Strain along [0001] under uniaxial stress that gives CuSn (NiAs type) the wanted uniaxial stress

The workflow varies the strain along [0001] under uniaxial stress for CuSn (NiAs type). It stops when the calculated uniaxial stress is within 0.3 GPa of -3.0 GPa. All runs use PBEsol in the unnamed plane-wave code. Runs are possible only at the following settings: -2, -1, +1 and +2 %.

At +1 %, the first run gives 1.3 GPa.
The current value is too high. It is known that more stretching needs more tensile stress. The search therefore moves to -1 %, which gives -1.4 GPa.
The linear estimate through the two latest points is -2.2 %. Rounded to an available setting, this is -2 %. The calculation there gives -3.0 GPa.
This value, -3.0 GPa at -2 %, lies within the tolerance. The search is complete after three runs.